### A search among crystals that contain selenium for a given effective electron mass

Among 11 crystals that contain selenium, one with an effective electron mass of 0.10 mₑ, within 0.01 mₑ, is sought. Calculations with r2SCAN+D3(BJ) in VASP 6.6.1 are run one candidate at a time. The structures used here were relaxed with PBEsol before these calculations were made.

Earlier calculations give the minimum direct gap of each candidate. The table lists these values.

<table>
<tr><th>candidate</th><th>minimum direct gap (eV)</th></tr>
<tr><td>Cd5SnSe4S2 (P3m1)</td><td>1.13</td></tr>
<tr><td>CsInSe3 (P2_1/c)</td><td>1.83</td></tr>
<tr><td>MgCd5Se4S2 (P3m1)</td><td>1.35</td></tr>
<tr><td>Cd5HgSe4S2 (P3m1)</td><td>0.59</td></tr>
<tr><td>MgCd2SeS2 (I-4m2)</td><td>1.93</td></tr>
<tr><td>MgZnSe2 (R3m)</td><td>2.26</td></tr>
<tr><td>MgZn2SeS2 (I-4m2)</td><td>2.62</td></tr>
<tr><td>Cd6TeSe5 (R3)</td><td>1.09</td></tr>
<tr><td>ZnCd5Se4S2 (P3m1)</td><td>1.18</td></tr>
<tr><td>Al2GaInSe6 (R3)</td><td>0.94</td></tr>
<tr><td>Bi2SeCl2O (P-4m2)</td><td>1.78</td></tr>
</table>

Earlier results for crystals that contain selenium show a trend. Those with a larger minimum direct gap mostly have a larger effective electron mass. We use this to guide the choice.

1. The first candidate is MgCd2SeS2. Its effective electron mass comes out at 0.18 mₑ.
2. Since the value is too high, we move to a smaller minimum direct gap. The candidate is MgCd5Se4S2 (1.35 eV), which gives 0.14 mₑ.
3. A straight line through the last two points suggests a minimum direct gap of about 0.77 eV. The candidate left that comes nearest is Al2GaInSe6, with 0.94 eV. It gives 0.08 mₑ.
4. A linear estimate from the last two results gives a minimum direct gap of about 1.08 eV. The closest remaining candidate is Cd6TeSe5, at 1.09 eV. It gives 0.10 mₑ.

This is the crystal we were looking for. No more candidates are needed.